Using VASP with rSCAN, we search for the biaxial strain in the (001) plane at which the Fermi velocity of HfN (rock salt) equals 11.24 ×10⁵ m/s to within 0.01 ×10⁵ m/s. All structures had first been relaxed with LDA, and the calculations were then done on those structures. We are restricted here to a fixed set of settings, namely 0, +0.5, +1 and +1.5 %.

A first run at +1.5 % gives a value of 11.16 ×10⁵ m/s. Since the first run sat at an extreme setting and gave too low a value, only one direction is left to search. The next run used +0.5 %. It gave 11.35 ×10⁵ m/s. Fitting a straight line to the last two points, we expect the target at roughly +1.08 %. The closest available choice, +1 %, yields 11.25 ×10⁵ m/s. The result is within the tolerance of the target value, so no further runs are needed. In total the search took three runs.